The aim is the share of P replaced by As at which CaAgP (P-62m) has a volume per atom of 21.35 Å³, to within 0.08 Å³. Calculations use PET-OMat-S in UPET 0.3.1. The available settings are 0, 33.3, 66.7, 83.3 and 100 %. No other setting can be run.

Starting at 33.3 %, the result is 20.75 Å³.

Too low, but the direction is not yet clear from a single run. A second run at 66.7 % gives 21.31 Å³.

This is within the tolerance. The search is complete after two runs.